We look for the strain along [001] under uniaxial stress that brings the minimum direct gap of Si2GeSnO8 (P1) to 2.91 eV within 0.01 eV, using PBEsol in GPAW 26.7.0. Before these calculations, PBE relaxes the crystal structures. Runs are possible at -0.8, 0, +0.8 and +1.6 %, and at no other setting.

We begin with 0 %. The result is 2.94 eV. That is too high, and one run does not show which way to go, so we try +0.8 %. It gives 2.91 eV. We accept this result, since it falls within the tolerance around the target 2.91 eV. The search ends after two runs.